The question here is at which biaxial strain in the (100) plane the maximum zone-centre phonon frequency without LO shift of V2ZnO6 (C2) reaches 988.54 cm⁻¹, within 1.00 cm⁻¹, and we answer it with PBEsol calculations in the unnamed code. Only the settings -1.5, -0.75, 0, +0.75 and +1.5 % are available for runs, so the search is limited to these.

The search begins at 0 %, where the value is 985.15 cm⁻¹. That is below the target. To see which way the value moves, we also ran at -0.75 % and obtained 978.19 cm⁻¹. That was the wrong direction. Going back to the other side, at +1.5 %, gives 991.95 cm⁻¹. Fitting a straight line through the two most recent results gives about +0.94 %, and the nearest setting, +0.75 %, yields 988.57 cm⁻¹. That is close enough to the target of 988.54 cm⁻¹, and no further runs are needed.

For reference, all of these runs are collected here in the order in which they were made.

```
strain (%)  max. phonon at Γ, no LO shift (cm⁻¹)
0                                         985.15
-0.75                                     978.19
1.5                                       991.95
0.75                                      988.57
```